Calculations with PBE+D3(BJ) in ABINIT 10.8.3 are used to determine the share of Zn replaced by Mg at which Zn3CdSe2S2 (Cmm2) has a band gap of 1.4 eV, within 0.1 eV. Before these calculations, all structures had been relaxed using PBEsol. Calculations are available only at 0, 33.3, 66.7 and 100 %, so the question can be answered only for these settings.

The first run, at 33.3 %, gives 1.6 eV. The value is too high. Since one run alone does not indicate the direction, a second calculation follows at 100 %, yielding 2.2 eV. From a straight line through the latest two points, the target is expected at about 11 %. The next run therefore uses 0 %, the closest available setting, and yields 1.3 eV. This lies within the tolerance, and the search ends.